Crystals that contain tin: identification of a crystal with a specified longitudinal speed of sound

Among 13 crystals that contain tin, a crystal with a longitudinal speed of sound of 5.65 km/s, within 0.20 km/s, was sought. The longitudinal speed of sound was calculated for one candidate at a time with PET-MAD-S 1.6+D3(BJ) in UPET 0.3.1.

The candidates and their mean nearest-neighbour distances, as obtained in earlier calculations, are as follows.

```
candidate	structure	mean nearest-neighbour distance (Å)
Sn3N4	P6_3/m	2.0287
Sn3N4	P31c	2.0281
MgSn2Br6	P-31m	2.7558
Mg2SiSnN4	I-4	1.8783
SiSn2PbO8	Cmmm	1.9191
GeSnO4	P-42_1m	1.9153
CdCu4HgSn2Te8	Amm2	2.6291
Mg2GeSnN4	Pc	1.9598
Ge2SnN4	P2_1/m	1.8587
TiSnO3	P4mm	1.9430
Ba2TiSnO6	P4/mmm	2.1628
GeSn2N4	P2_1/m	1.9186
CsRbSnF6	P3m1	2.2040
```

Among crystals that contain tin, a larger mean nearest-neighbour distance has mostly gone with a lower longitudinal speed of sound in earlier results, and the selection was made accordingly.

The search starts with CdCu4HgSn2Te8, which gives 3.31 km/s. This is below the target, so a crystal with a smaller mean nearest-neighbour distance was chosen next: CsRbSnF6, whose mean nearest-neighbour distance is 2.2040 Å. It gives 3.24 km/s. The result for CsRbSnF6 moved away from the target, contrary to the rule of thumb, so the mean nearest-neighbour distance alone does not determine the outcome. The search was continued. Since the value falls short of the target, Mg2SiSnN4 was taken next because of its smaller mean nearest-neighbour distance of 1.8783 Å. The result is 7.89 km/s. Connecting the last two results by a straight line gives a mean nearest-neighbour distance of about 2.0352 Å for the target. The next candidate, Sn3N4 (P6_3/m) (2.0287 Å), gives 5.17 km/s. Linear estimate: a mean nearest-neighbour distance of about 2.0022 Å. Nearest remaining candidate: Sn3N4 (P31c), with 2.0281 Å. Result: 5.57 km/s. This crystal meets the criterion, and the search stops here.